## Picking a crystal by Fermi velocity from among crystals of space group P4/mmm that contain oxygen

Which of these 15 crystals of space group P4/mmm that contain oxygen has a Fermi velocity of 6.95 ×10⁵ m/s? We accept anything within 0.20 ×10⁵ m/s and check candidates one by one with PBEsol calculations in Quantum ESPRESSO 7.5.

Each candidate's volume per atom is already known from earlier calculations, and the table collects them:

```
candidate  volume per atom (Å³)
LiCoO2                      7.8
MgFeO2                      9.8
SrFeO2                     12.8
Ni2SeO                     12.1
SrAgO2                     14.5
LiNiO2                      7.7
CaFeO2                     11.3
NaCdO2                     12.1
CdCoO2                     11.3
CaCoO2                     11.1
NbOF2                      15.8
NaPbO2                     13.7
CuScO2                     10.2
CaCuO2                     11.5
InHgO                      18.8
```

Earlier results give a useful rule for crystals of space group P4/mmm that contain oxygen: where the volume per atom is larger, the Fermi velocity is mostly higher as well. We let this guide the choice. The first candidate is SrFeO2, which gives 3.62 ×10⁵ m/s. With the value below the target, InHgO is tried next for its larger volume per atom of 18.8 Å³. The result is 7.08 ×10⁵ m/s. So this crystal is the one we wanted, and we are done.